We search 9 crystals that contain sulfur for a longitudinal speed of sound of 4.403 km/s, within 0.080 km/s. Candidates are calculated one by one with PBEsol+D3(BJ) in SIESTA 5.4.2.

The volume per atom of every candidate is known from earlier calculations. The table lists them.

```json
[
  {"candidate": "Zn4CdSe3S2", "structure": "I-4m2", "volume per atom (Å³)": 22.04},
  {"candidate": "Zn4Te2SeS", "structure": "P-42m", "volume per atom (Å³)": 24.17},
  {"candidate": "MgHg3Se2S2", "structure": "R3m", "volume per atom (Å³)": 25.97},
  {"candidate": "MgCdS2", "structure": "P-4m2", "volume per atom (Å³)": 23.37},
  {"candidate": "Li2CdSnS4", "structure": "I-42m", "volume per atom (Å³)": 21.42},
  {"candidate": "HgS", "structure": "zinc blende", "volume per atom (Å³)": 25.22},
  {"candidate": "Ca8Bi4SO", "structure": "Cmmm", "volume per atom (Å³)": 26.95},
  {"candidate": "Mg3CdS4", "structure": "P-43m", "volume per atom (Å³)": 22.92},
  {"candidate": "MgS", "structure": "rock salt", "volume per atom (Å³)": 17.01}
]
```

Earlier results on crystals that contain sulfur show volume per atom and longitudinal speed of sound moving in opposite directions in most cases. So a larger volume per atom points to a lower longitudinal speed of sound.

The first calculation, for MgHg3Se2S2, gives a longitudinal speed of sound of 3.288 km/s. The value is too low. Next comes Mg3CdS4, whose volume per atom is smaller, at 22.92 Å³. It gives 5.335 km/s. A linear estimate from the last two points gives a volume per atom of about 24.31 Å³. Of those left, Zn4Te2SeS comes nearest, with 24.17 Å³. It gives 4.057 km/s. Assuming a straight line through the last two results, the target lies at a volume per atom of about 23.83 Å³. We pick MgCdS2, whose volume per atom of 23.37 Å³ is closest, and get 4.859 km/s. After four runs, no crystal reached the target of 4.403 km/s. The results and the search rule point to a volume per atom between 23.37 Å³ and 24.17 Å³. None of the untried candidates falls there. The closest was Zn4Te2SeS, with 4.057 km/s.